The task is to find, among 16 crystals that contain oxygen, one with a maximum zone-centre phonon frequency without LO shift of 492 cm⁻¹ ± 20 cm⁻¹. Candidates are calculated one by one with MACE-MPA-0 in MACE. The table below gives the mean nearest-neighbour distance of each candidate, taken from earlier calculations.

| candidate | structure | mean nearest-neighbour distance (Å) |
|---|---|---|
| TaVMoO8 | Cm | 1.821 |
| Y2ScAlO6 | P4/mmm | 2.049 |
| ZrTiPb2O6 | Pmm2 | 2.046 |
| LaBeSbO | P4/nmm | 2.469 |
| InFeH2O4 | Pm | 1.429 |
| Li2ScRhO4 | P-3m1 | 1.871 |
| Cd3BiO8 | R-3m | 2.198 |
| BaCaIrO4 | I4mm | 2.160 |
| CuSbTe2O8 | Pm | 1.931 |
| CoP2O6 | P4_2/mnm | 1.723 |
| BaLaTiAlO6 | F-43m | 2.111 |
| AlGa2Cu3O6 | C2/m | 1.902 |
| YNbO4 | P2_1 | 2.037 |
| ScZnAuO4 | R3m | 2.071 |
| ScAlO3 | Cc | 1.822 |
| ZnGa2GeO6 | P4/mmm | 1.996 |

Earlier results on crystals that contain oxygen give a trend. Where the mean nearest-neighbour distance is larger, the maximum zone-centre phonon frequency without LO shift is mostly lower. The choice of candidate follows it. Y2ScAlO6 goes first and gives 807 cm⁻¹. That is too high. The next candidate has a larger mean nearest-neighbour distance. It is BaCaIrO4, at 2.160 Å, and it gives 610 cm⁻¹. Joining the last two results with a straight line gives a target mean nearest-neighbour distance of about 2.226 Å. Next is Cd3BiO8, the closest left at 2.198 Å. It gives 484 cm⁻¹. Its value meets the target of 492 cm⁻¹. This is the crystal that was looked for.